Which pressure gives SiO2 (rutile) a band gap of 5.584 eV? A result within 0.030 eV counts as a hit. Runs are made with revPBE in FLEUR. Structure relaxation was done separately, with PBE. The runs are limited to 0, 3, 6, 9 and 12 GPa.

The first setting tried is 0 GPa. It yields 5.097 eV.

The first run sits at one end of the available settings. Its value is too low. Settings on one side remain to be tried. Next comes 3 GPa, with a result of 5.260 eV.

A straight line through the last two runs reaches the target at about 9.0 GPa. The nearest available setting is 9 GPa. It gives 5.572 eV.

The run at 9 GPa gives 5.572 eV. That is close enough to 5.584 eV. We needed three runs in total.